In this example we want to find the share of Ge replaced by C at which the lattice parameter b of Ge (P6_3/mmc) comes to 6.960 Å, within 0.100 Å. We answer this with calculations using PBEsol in GPAW. Only 0, 25, 62.5, 87.5 and 100 % are available as settings for the runs, and any answer must be chosen from among them.

To get started, we calculate at 87.5 % and obtain 4.745 Å. So far the result is too low. With only one point we do not know which way the setting should move, so a second run at 100 % follows, giving 4.325 Å. A linear estimate from the last two runs points to roughly 22 %. The nearest setting we can use is 25 %, which gives 6.326 Å. The last two runs define a straight line that crosses the target at around 1 %. At 0 %, the closest setting to that, the result is 6.937 Å. The result lies within the tolerance, which means the search is finished. Reaching 6.960 Å took four runs.

The following table sums up each run discussed so far, starting with the earliest.

```
share replaced (%)  b (Å)
87.5                4.745
100                 4.325
25                  6.326
0                   6.937
```